**Finding the share of Al replaced by Ga that gives AlInO3 (R3c) a chosen lattice parameter c**

Which share of Al replaced by Ga gives AlInO3 (R3c) a lattice parameter c of 13.92 Å, to within 0.03 Å? PBE runs in VASP settle this. The accessible settings are limited to 0, 25, 50, 75 and 100 %.

Starting at 100 %, the result is 14.04 Å.
Since the first run sat at one end of the range and came out too high, only the settings on the opposite side are left. 75 % is next and gives 13.93 Å.
This lies within the tolerance of the target, so no further run is needed. Total: two runs.